Question: at which strain along [010] under uniaxial stress does the Fermi velocity of FeCoNiPt (Pmm2) reach 3.25 ×10⁵ m/s, within 0.01 ×10⁵ m/s? We answer this with r2SCAN calculations in VASP 6.6.1. Structure relaxation was done separately, with PBEsol. Runs can be done at -1.6, -0.8, 0, +0.8 and +1.6 % and nowhere else. Any answer has to come from one of these settings.

We start at 0 %. The result is 3.20 ×10⁵ m/s.

Too low so far. We do not yet know which way to move, so we test +1.6 %. This gives 3.25 ×10⁵ m/s.

The result falls within the tolerance. The search is done, with two runs in total.